Goal: find the strain along [001] under uniaxial stress at which NiPdSi2 (Pmn2_1) has a volume per atom of 13.07 Å³ within 0.01 Å³, using LDA calculations in VASP. Sampling is restricted to 0, +1, +2 and +3 %, with nothing in between.

Starting at 0 % yields 13.03 Å³.

The value so far is too low. Since stretching a crystal usually gives it more volume, the next run moves to +1 %, which gives 13.07 Å³.

This falls within the tolerance, so the search for 13.07 Å³ ends with two runs.